Matching a target effective hole mass within a set of crystals of space group I4mm

Among 8 crystals of space group I4mm, the goal is an effective hole mass of 0.31 mₑ, within 0.01 mₑ. Candidates are calculated individually with PBE using VASP. All structures used here come from an earlier relaxation with PBEsol. Earlier calculations give the minimum direct gap for every candidate, listed below.

| candidate | minimum direct gap (eV) |
|---|---|
| YAlInN3 | 1.09 |
| YScAlN3 | 0.51 |
| HfSnPb2O6 | 2.75 |
| Ca4BiSbO | 1.10 |
| Ca4SbAsO | 1.26 |
| TiSnPb2O6 | 2.68 |
| ZrSnPb2O6 | 2.70 |
| Ca4SbPO | 1.26 |

Earlier results show that, for crystals of space group I4mm, those with a larger minimum direct gap mostly have a larger effective hole mass. The choice of candidates follows this. The first candidate is ZrSnPb2O6, with an effective hole mass of 0.67 mₑ. The value is above the target. A crystal with a smaller minimum direct gap is needed, so I took YAlInN3 (minimum direct gap of 1.09 eV), and it gives 0.31 mₑ. That is within tolerance, so this crystal is the answer to the search.